We want to find the biaxial strain in the (001) plane at which In4SbAs3 (Amm2) has a density of 5.54 g/cm³, give or take 0.01 g/cm³. To get there, we run PBE in GPAW 26.7.0. The runs are limited to -4.5, -3, -1.5 and 0 %, with nothing in between.

The first run, at 0 %, gives 5.37 g/cm³. So far the result is too low. The physics helps here: stretching a crystal usually lowers its density. Following that, we pick -3 %, which comes out at 5.54 g/cm³. So we're within the tolerance, and that ends the search.